Objective: a volume per atom of 13.1 Å³ ± 0.7 Å³ among 9 crystals of four elements. Method: AM05 in VASP 6.6.1, one candidate per run. The known mean atomic mass of each candidate is listed below.

```
candidate     structure  mean atomic mass (u)
ScAl2InN4          P2/m                    34
CaPbPBr            Pmm2                    90
TiWCN               R3m                    64
Ta2NbCN2           Amm2                    82
Sr2ZrTiO6          P4mm                    41
Na3Tl2Ag3Se4         Cm                    93
TiTaGe2O6         Fm-3m                    47
Y2AlGa3N6            Cm                    42
Sc2AlInN4          Cmmm                    36
```

Earlier results for crystals of four elements show that those with a higher mean atomic mass mostly have a larger volume per atom. This guides the choice of candidates.

1. The search begins with CaPbPBr, for which the result is 38.6 Å³.
2. This is too high, so a crystal with a lower mean atomic mass is next: ScAl2InN4, with 34 u. It gives 10.1 Å³.
3. By a linear estimate the target corresponds to a mean atomic mass of about 40 u. The nearest remaining candidate, Sr2ZrTiO6 (41 u), gives 13.1 Å³.

This is the crystal that was looked for, and the search ends.